## The lattice parameter c of NiSi3P4 (I-42m) as a function of pressure: locating a target value

This protocol describes a search for the pressure at which the lattice parameter c of NiSi3P4 (I-42m) equals 10.222 Å within 0.009 Å. All runs use r2SCAN in VASP. For this question, only the settings 0, 2, 4 and 6 GPa are open to us in the runs.

Run 1 is made at 6 GPa. Result: 10.205 Å. Known from physics: pressure usually shortens the lattice parameters. With the current value too low, the search moves to 2 GPa and obtains 10.303 Å.

At 2 GPa and 6 GPa we are on opposite sides of the target, so 4 GPa, which lies between them, comes next. It yields 10.252 Å. Between 4 GPa and 6 GPa there is no further setting to try. Their results bracket the target of 10.222 Å, but neither lies within the tolerance, so the search stops here. We report 6 GPa as the closest, with 10.205 Å, and note that a linear interpolation places the target at about 5.3 GPa.